We want the biaxial strain in the (001) plane at which Fe2Ni3Pd3 (Pm) has a density of 9.606 g/cm³. A deviation of up to 0.020 g/cm³ is acceptable. The calculations use PET-OMat-S in UPET. Only the settings -1.5, -0.75, 0, +0.75 and +1.5 % are open to us.

We begin at 0 %. The result is 9.793 g/cm³. So far the value is too high. We know that stretching a crystal usually lowers its density. The search therefore moves to +1.5 %. The result is 9.612 g/cm³. The result is close enough to 9.606 g/cm³. The search is complete after two runs.